At which strain along [100] under uniaxial stress does the density of Ta2FeRuPb4O12 (I4/mmm) reach 10.056 g/cm³, within 0.006 g/cm³? Calculations with PBEsol in the unnamed code answer this. Only the values -3, -2, -1 and 0 % can be sampled in the calculations.

The starting point is -1 %. It gives 10.073 g/cm³. The last value was too high. It is known that stretching a crystal usually lowers its density. This points to 0 % as the next setting. The run gave 10.043 g/cm³. The search stops here with no result within the tolerance. The neighbouring settings -1 % and 0 % bracket the target of 10.056 g/cm³. The closer one is 0 %, at 10.043 g/cm³. A linear estimate between them puts the target at about -0.4 %.